Searching crystals of space group P3m1 for a target effective hole mass

To find which of 13 crystals of space group P3m1 reaches an effective hole mass of 1.26 mₑ within 0.07 mₑ, calculations with PBEsol in ABINIT are made candidate by candidate. Earlier calculations provide the minimum direct gap for every candidate, as collected in the following table.

<table>
<tr><th>candidate</th><th>minimum direct gap (eV)</th></tr>
<tr><td>YAlN2</td><td>2.4</td></tr>
<tr><td>Ga2BP3</td><td>0.9</td></tr>
<tr><td>Al2BAs2P</td><td>0.6</td></tr>
<tr><td>MgZn2S3</td><td>2.3</td></tr>
<tr><td>Sc3AlIn2N6</td><td>1.2</td></tr>
<tr><td>YAlO3</td><td>3.1</td></tr>
<tr><td>Al4Sb2AsP</td><td>0.3</td></tr>
<tr><td>Zn3CdSe2S2</td><td>1.2</td></tr>
<tr><td>Al6As5P</td><td>2.0</td></tr>
<tr><td>AlGa5As2P4</td><td>0.9</td></tr>
<tr><td>LaScO3</td><td>3.8</td></tr>
<tr><td>MgCdSe2</td><td>1.3</td></tr>
<tr><td>Ga5InP6</td><td>0.8</td></tr>
</table>

Earlier results for crystals of space group P3m1 show that those with a larger minimum direct gap mostly have a larger effective hole mass, which guides the choice among these candidates.

First comes MgCdSe2, with an effective hole mass of 0.34 mₑ. Too low a result calls for a larger minimum direct gap, and YAlO3, with 3.1 eV, gives 1.29 mₑ. Since this is within the tolerance of the target value, this crystal is the one that was looked for, found after two runs.